**Screening crystals that contain bromine by effective hole mass**

We search 16 crystals that contain bromine for one with an effective hole mass of 1.7 mₑ, within 0.1 mₑ. Each candidate is calculated in turn with PBEsol in VASP 6.6.1.

For each candidate the band gap is already known from earlier calculations:

```json
[
  {"candidate": "Cs2Pb2I3Br3", "structure": "Cmmm", "band gap (eV)": 1.3},
  {"candidate": "Sc2BiBrO4", "structure": "P4/mmm", "band gap (eV)": 2.2},
  {"candidate": "LaYBr3Cl3", "structure": "P-6", "band gap (eV)": 3.4},
  {"candidate": "CsRbZrI3Br3", "structure": "C2", "band gap (eV)": 1.8},
  {"candidate": "Na5BrCl4", "structure": "R-3m", "band gap (eV)": 4.1},
  {"candidate": "CsKPb2Br6", "structure": "Amm2", "band gap (eV)": 1.9},
  {"candidate": "Cs3I2Br", "structure": "C2/m", "band gap (eV)": 3.8},
  {"candidate": "Li3BrO", "structure": "Pm-3m", "band gap (eV)": 4.3},
  {"candidate": "KAs4BrO6", "structure": "P6/mmm", "band gap (eV)": 3.0},
  {"candidate": "Y2BiSb3Br2O8", "structure": "I4mm", "band gap (eV)": 0.6},
  {"candidate": "NaAgIBr", "structure": "R3m", "band gap (eV)": 1.8},
  {"candidate": "CsTiTlBr6", "structure": "P3m1", "band gap (eV)": 1.5},
  {"candidate": "Cs2CdPbBr6", "structure": "Fm-3m", "band gap (eV)": 1.7},
  {"candidate": "K4BrCl3", "structure": "Im-3m", "band gap (eV)": 4.6},
  {"candidate": "Ba2BrClF2", "structure": "P2_1/m", "band gap (eV)": 4.8},
  {"candidate": "CuBr", "structure": "wurtzite", "band gap (eV)": 0.5}
]
```

Earlier work on crystals that contain bromine shows that their effective hole masses mostly grow with their band gaps, so the band gap of a candidate is a fair guide to its effective hole mass.

The first candidate is Li3BrO, and its effective hole mass comes out as 1.0 mₑ. Too low, so we pick a larger band gap. For Ba2BrClF2, with 4.8 eV, we get 1.7 mₑ. This crystal meets the target of 1.7 mₑ, so the search stops after two runs.